# Finding a crystal with a given ionisation energy among films that contain bromine

Aim of this series: pick out, from 8 films that contain bromine, a crystal with an ionisation energy of 5.891 eV within 0.100 eV, calculating one candidate at a time with LDA in GPAW 26.7.0. Earlier calculations had given the band gap for every candidate. These values are listed below.

| candidate | crystal structure | film | band gap (eV) |
|---|---|---|---|
| Zn2AsBr(11-20) | R3m | 10.1 Å | 0.69 |
| Na4Br2O(001) | I4/mmm | 21.8 Å | 2.13 |
| RbBr(110) | CsCl type | 16.8 Å | 3.71 |
| Na2BrCl(11-20) | R-3m | 8.0 Å | 3.89 |
| Y3C2Br(11-20) | P-3m1 | 7.2 Å | 0.42 |
| TiBrCl(101) | P4/nmm | 10.8 Å | 0.27 |
| LiBr(001) | rock salt | 16.2 Å | 4.91 |
| BaSrCuBrO2(11-20) | R3m | 6.1 Å | 1.30 |

Earlier results for films that contain bromine showed that those with a larger band gap mostly had a higher ionisation energy. This guided the choice of candidates. The first crystal calculated was BaSrCuBrO2(11-20), with a result of 3.217 eV. Too low, so a crystal with a larger band gap was taken next: LiBr(001) (band gap 4.91 eV). It gave 6.687 eV. Fitting a straight line to the last two results pointed to a band gap of about 4.08 eV. Next was Na2BrCl(11-20), with 3.89 eV, the nearest available. Result: 6.274 eV. The last result was above the target. Next was RbBr(110), chosen for its smaller band gap of 3.71 eV, and it gave 5.436 eV. The search ended without a match. The results so far and the rule guiding the search indicated that the wanted crystal should have a band gap between 3.71 eV and 3.89 eV, but none of the untried candidates fell in that range. The closest result was that of Na2BrCl(11-20), at 6.274 eV.